**Searching among crystals that contain aluminium for a target minimum direct gap**

We have 10 crystals that contain aluminium and want one with a minimum direct gap of 2.9 eV, give or take 0.2 eV. The minimum direct gap is calculated with r2SCAN, using the unnamed code, for one crystal at a time. Keep in mind that the structures were not relaxed with the same method: the relaxation was done with PBE.

The mean atomic mass of all candidates is known beforehand and is given in the table.

```
candidate    structure  mean atomic mass (u)
AlBAs2             R3m                    47
Sc2Al3CuO8          P1                    26
Al2O3             Pbcn                    20
LuAl3O6             R3                    35
Al2O3             P6_1                    20
AlInO3             R3m                    38
ScAlN2            C2/m                    25
AlGa2In3As6         Cm                    80
GaAlN2              Cm                    31
MgAlInO4           R3m                    33
```

We can use what is known about crystals that contain aluminium. In earlier results, those with a higher mean atomic mass mostly had a smaller minimum direct gap, and we choose the next candidate accordingly.

Our first calculation is for AlGa2In3As6, with a result of 0.3 eV. That is too low, so we turn to a crystal with a lower mean atomic mass: AlBAs2, with 47 u. It gives 0.7 eV. To bring the result up, we pick a crystal with a lower mean atomic mass, namely ScAlN2 at 25 u. The calculation gives 2.9 eV. This result agrees with 2.9 eV within the tolerance, and the search ends with this crystal after three runs.